The aim here is to find the biaxial strain in the (010) plane for which P (Cmce) has a mean nearest-neighbour distance of 2.248 Å, within 0.001 Å, using LDA calculations in SIESTA. Runs are limited to -0.5, 0, +0.5 and +1 %, and no intermediate settings are available.

A first calculation is made at 0 % and gives 2.245 Å. Physically, stretching a crystal usually moves its atoms apart. As the value so far is too low, the next run was made with +0.5 %, which yields 2.250 Å. The settings 0 % and +0.5 % are neighbours, and their results bracket the target of 2.248 Å. Neither result is within the tolerance, so no setting satisfies the search. The best available is +0.5 %, which gives 2.250 Å, while a linear estimate places the target at about +0.30 %.